I search 9 films with (10-10) faces for a work function of 3.36 eV, allowing 0.06 eV. One candidate at a time, I compute the work function with r2SCAN in VASP 6.6.1.

Earlier calculations give the mean nearest-neighbour distance of each candidate, as listed below.

```
candidate	crystal structure	film	mean nearest-neighbour distance (Å)
Zr2TaC3(10-10)	P-3m1	5.6 Å	2.11
IrRu(10-10)	P-3m1	9.4 Å	2.62
TiGaNi(10-10)	P-62m	11.6 Å	2.46
Pd6Si2Ge(10-10)	P-62m	22.7 Å	2.43
CaCdPb(10-10)	P-62m	13.3 Å	3.08
Hf(10-10)	hcp	16.4 Å	3.10
YMgTl(10-10)	P-62m	12.9 Å	3.01
HfAlNi(10-10)	P-62m	5.9 Å	2.51
BaMg2(10-10)	P6_3/mmc	11.4 Å	3.31
```

Earlier results for films with (10-10) faces show that those with a larger mean nearest-neighbour distance mostly have a smaller work function. I use this to choose the next candidate.

1. I begin with BaMg2(10-10) and get a work function of 2.32 eV.
2. The value is too low, so the next candidate is YMgTl(10-10), with a smaller mean nearest-neighbour distance of 3.01 Å. It yields 3.40 eV.

With this I have found the crystal for the target of 3.36 eV after two runs.